The question is which pressure gives MgGeO2 (Amm2) a density of 5.080 g/cm³, allowing a deviation of 0.030 g/cm³. I answer it with VASP, at the PBEsol level. For this question I am restricted to runs at 0, 5, 10 and 15 GPa.

A first calculation at 0 GPa yields 4.630 g/cm³. I next try 10 GPa, because the current value is too low and pressure raises the density. The run gives 5.078 g/cm³. With 5.078 g/cm³ at 10 GPa, the target of 5.080 g/cm³ is met. The search took two runs.